Let's find the strain along [111] under uniaxial stress at which the volume per atom of TiN (rock salt) hits 9.52 Å³, within 0.01 Å³. We use LAMMPS 22 Jul 2025 with MEAM for each run. Keep in mind that runs are possible only at -0.8, 0, +0.8 and +1.6 %, and at no other setting.

A first run at -0.8 % gives 9.49 Å³. Here the physics tells us where to go: stretching a crystal usually gives it more volume. Our value is too low, so we step to +0.8 % and get 9.56 Å³. If we draw a straight line through the last two points, it hits the target near -0.11 %. So we run at 0 %, the closest available setting, and get 9.52 Å³. That falls within the tolerance, so we are done.